Which of 14 crystals of space group Pm-3m has a longitudinal speed of sound of 6.594 km/s, within 0.200 km/s? To answer this, the longitudinal speed of sound is calculated for one candidate at a time with PBEsol in VASP 6.6.1. The following table lists the mean nearest-neighbour distance of each candidate, known from earlier calculations.

```
candidate  mean nearest-neighbour distance (Å)
Ti4BN3                                  2.1304
Ba3SrS4                                 3.1277
Sr3ZnO4                                 2.4903
RbK3I4                                  3.5483
Rb4Br3Cl                                3.3899
La4PS3                                  2.9232
Hf3VN4                                  2.2125
Ta3NbB4                                 2.2829
ZrTa3C4                                 2.2464
Hf4CN3                                  2.2594
Na4IF3                                  2.7052
Mg4TeS3                                 2.6998
La3InO                                  2.7125
HfTi3N4                                 2.1484
```

Guided by earlier results for crystals of space group Pm-3m, in which a larger mean nearest-neighbour distance mostly came with a lower longitudinal speed of sound, the search picks its candidates accordingly.

As a starting point, Ba3SrS4 is calculated, giving a longitudinal speed of sound of 4.458 km/s. The value is below the target. Moving to a smaller mean nearest-neighbour distance, the search turns to Na4IF3 (2.7052 Å), which gives 4.080 km/s. With Na4IF3, the value moves away from the target despite the rule of thumb, so the mean nearest-neighbour distance cannot be all that counts. The search proceeds. Since the result falls short of the target, the next candidate is Ti4BN3, with a smaller mean nearest-neighbour distance of 2.1304 Å. Its result is 9.939 km/s. A straight line through the last two results places the target at a mean nearest-neighbour distance of about 2.4586 Å. Of the remaining candidates, Sr3ZnO4 comes closest (2.4903 Å), and it gives 5.870 km/s. A linear estimate puts the target at a mean nearest-neighbour distance of about 2.4263 Å. Of the remaining crystals, Ta3NbB4 is nearest, at 2.2829 Å, and it yields 6.458 km/s. With this value inside the tolerance, the search is complete after five runs.